Sought is a crystal among 9 crystals that contain zinc whose volume per atom is 25.681 Å³ (within 0.600 Å³). Candidates are calculated one after the other with r2SCAN, using VASP.

For each candidate, the mean atomic mass is known beforehand. These values are listed here.

```
candidate            mean atomic mass (u)
Ti4ZnPbN2 (P-6m2)                   61.51
Zn3SiSe (P3m1)                      60.64
ZnPbSeS (P6_3mc)                    95.90
Zn2SnO4 (Pbam)                      44.78
Zn4Se3S (P4/mmm)                    66.31
Mg3Zn3Se5S (Cm)                     58.00
Cs2ZnPbBr6 (P4/mmm)                101.78
Zn5HgTe6 (Pm)                      107.76
Mg3Zn2Cd3Se8 (Pm)                   73.29
```

For crystals that contain zinc, earlier results indicate that the volume per atom is mostly larger when the mean atomic mass is higher. This trend was applied when selecting candidates. Zn4Se3S is calculated first, and its volume per atom comes out as 18.222 Å³. Too low a value is found, so the search moves to a higher mean atomic mass. For ZnPbSeS, with 95.90 u, 25.727 Å³ is obtained. The search is complete at this point. The crystal sought is this one, found after two runs.